Which crystal, of 14 films that contain titanium, reaches a density of states near the Fermi level of 0.661 states/eV per atom, within 0.020 states/eV per atom? Candidates are calculated singly with PBEsol in Quantum ESPRESSO.

Each candidate's mean nearest-neighbour distance is already known from earlier calculations, as listed below.

| candidate | crystal structure | film | mean nearest-neighbour distance (Å) |
|---|---|---|---|
| Zr2Ti2CrN5(010) | Immm | 4.4 Å | 2.09 |
| TiAg(110) | P4/nmm | 6.1 Å | 2.77 |
| ZrHfTi4N6(100) | C2/m | 4.6 Å | 2.10 |
| TiC(001) | rock salt | 12.9 Å | 2.11 |
| TiVS2(010) | Pmc2_1 | 11.6 Å | 2.32 |
| TiIrO4(010) | P2_1/c | 7.3 Å | 1.90 |
| Ti2N(001) | I4_1/amd | 4.4 Å | 2.08 |
| TiZn2Pd(110) | P4/mmm | 8.5 Å | 2.59 |
| Hf2TiN3(001) | Immm | 18.7 Å | 2.16 |
| TiNbSi3Ge(100) | C2 | 4.2 Å | 2.56 |
| Ti2CN(100) | Pmmn | 4.5 Å | 2.06 |
| Ti2NbN3(001) | Immm | 18.2 Å | 2.09 |
| Hf2TiC3(001) | Immm | 4.8 Å | 2.19 |
| TiSi(001) | – | 10 Å, Si at the surface | 2.45 |

In earlier results for films that contain titanium, mean nearest-neighbour distance and density of states near the Fermi level mostly rise together. A candidate with a larger mean nearest-neighbour distance is therefore expected to have a higher density of states near the Fermi level.

Hf2TiC3(001) comes first. Its density of states near the Fermi level is 0.449 states/eV per atom.

Since the value is too low, TiSi(001) is tried next for its larger mean nearest-neighbour distance of 2.45 Å. It gives 0.846 states/eV per atom.

A linear estimate from the last two results gives a mean nearest-neighbour distance of about 2.33 Å. The closest remaining candidate is TiVS2(010), with 2.32 Å. It gives 0.662 states/eV per atom.

That matches 0.661 states/eV per atom within the tolerance. The search stops after three runs.